Which of 12 crystals of three elements has a Debye temperature of 331 K, within 10 K? Each candidate is calculated in turn. The calculations use SevenNet-l3i5 in SevenNet.

Earlier calculations give the mean nearest-neighbour distance of each candidate. The table lists them.

| candidate | mean nearest-neighbour distance (Å) |
|---|---|
| HfCoPt6 (P4/mmm) | 2.78 |
| SnPb3Te4 (Pm-3m) | 3.27 |
| CuSi2P3 (Imm2) | 2.24 |
| GaInAs2 (P3m1) | 2.56 |
| ZnHgS2 (P3m1) | 2.42 |
| Al3CuPt (P-3m1) | 2.49 |
| Sn2SeS3 (R-3m) | 2.63 |
| Zr5Al2C3 (R-3m) | 2.45 |
| Cu2AgPt (R3m) | 2.62 |
| ZrNiSi2 (Pmn2_1) | 2.47 |
| In2CO (P-6m2) | 2.26 |
| YGaO3 (R3c) | 2.02 |

Earlier results for crystals of three elements show a trend. Those with a larger mean nearest-neighbour distance mostly have a lower Debye temperature. This guides the choice. The rule applies only to crystals of three elements.

The opening candidate is GaInAs2, with a result of 242 K. The value falls short. A smaller mean nearest-neighbour distance should help. In2CO has 2.26 Å and gives 337 K. That is the crystal looked for. No further candidates are needed.